Target volume per atom for InP (zinc blende): search over strain along [110] under uniaxial stress

For InP (zinc blende), the strain along [110] under uniaxial stress giving a volume per atom of 26.354 Å³ within 0.010 Å³ is located by calculations with PET-OMat-S in UPET 0.3.1. Runs can be performed at -2.25, -1.5, -0.75 and 0 %, and at no other setting.

Run 1 is made at 0 % and gives 26.452 Å³. It is known that stretching a crystal usually gives it more volume. As the value was too high, the search moved to −0.75 %, and the result was 26.356 Å³. This is within the tolerance, and the search was stopped after two runs.